We want the basal-plane phonon-limited hole mobility at 300 K of SnS2 (CdI2 type) to come to 10.3 cm²/(V s), give or take 0.9 cm²/(V s), by changing the pressure. Each run is a calculation with PBE+D3(BJ) in Quantum ESPRESSO. For the mobility, the bands were fitted to HSE06 in VASP, and the electron–phonon couplings come from a GGA in Quantum ESPRESSO. Only the following settings are available for runs: 0, 1.5, 3, 4.5 and 6 GPa.

A first calculation at 0 GPa yields 6.0 cm²/(V s). An initial calculation at the limit of the range gave a value below the target. Only settings in one direction are therefore left, and 3 GPa follows with 14.4 cm²/(V s). Drawing a straight line through the last two results, we expect the target near 1.5 GPa. We run at 1.5 GPa, the closest setting available, and obtain 10.3 cm²/(V s). We have reached the target of 10.3 cm²/(V s) within the tolerance, which ends the search.